Minimum direct gap among crystals of space group P3m1

The task is to find, among 12 crystals of space group P3m1, a crystal whose minimum direct gap is 0.448 eV to within 0.090 eV. The minimum direct gap is computed with optB88-vdW in VASP, one crystal after another.

Previous calculations have already given the volume per atom of all candidates, summarised below.

```
candidate   volume per atom (Å³)
GeBi3SbS7                   25.2
CaAlSiH                     17.4
Ge5SnTeSe5                  25.3
W2SeS3                      19.0
GeC                         12.5
Al2InAsP2                   23.4
YScAlN3                     11.5
SiC5                         7.3
ZrSeS                       24.3
SrAlSiH                     19.1
SnAsBr                      29.0
BaAlSiH                     21.3
```

In earlier work on crystals of space group P3m1, crystals with a larger volume per atom mostly had a smaller minimum direct gap. We rely on this trend, within crystals of space group P3m1, to pick the next candidate.

Starting with W2SeS3, we find a minimum direct gap of 1.316 eV. The value exceeds the target. Next is GeBi3SbS7, with a larger volume per atom, namely 25.2 Å³. The calculation gives 0.577 eV. Drawing a straight line through the last two results, we expect the target at a volume per atom of roughly 26.3 Å³. We take Ge5SnTeSe5 (25.3 Å³) and obtain 0.504 eV. So this is the crystal we were looking for.